Search for the pressure at which Al4SbAsP2 (Pmm2) reaches a given maximum zone-centre phonon frequency without LO shift

For Al4SbAsP2 (Pmm2), the pressure is varied until the maximum zone-centre phonon frequency without LO shift comes to 453.75 cm⁻¹ within 4.00 cm⁻¹. Runs use tblite with GFN1-xTB. Calculations can be run at 0, 2, 4 and 8 GPa and at no other settings.

At 0 GPa, the first calculation gives 409.26 cm⁻¹. Result of the first run, at the edge of the range: too low. The search therefore moves to the only side left and runs 2 GPa, obtaining 434.37 cm⁻¹. The linear estimate from the last two runs is about 3.5 GPa. The next run uses the nearest available setting, 4 GPa, and gives 455.82 cm⁻¹. The tolerance is met, which completes the search after three runs.